At which strain along [0001] under uniaxial stress does the minimum direct gap of Si3N4 (P6_3/m) reach 4.166 eV, within 0.020 eV? PBE+D3 calculations in SIESTA answer this. Before these calculations, all structures had been relaxed with PBEsol. Calculations are available only at -1.5, -0.75, 0, +0.75 and +1.5 %.

At +0.75 %, the starting point, the result is 4.297 eV. The value is above the target. With one point the direction is unknown, so the next run is at 0 %, giving 4.410 eV. Drawing a straight line through the last two runs puts the target near +1.62 %. The closest available setting is +1.5 %, which gives 4.155 eV. This value is close enough to 4.166 eV, so no further runs are needed. Total: three runs.

The runs described above appear in the following table in order of execution.

```
strain (%)  minimum direct gap (eV)
0.75                          4.297
0                             4.410
1.5                           4.155
```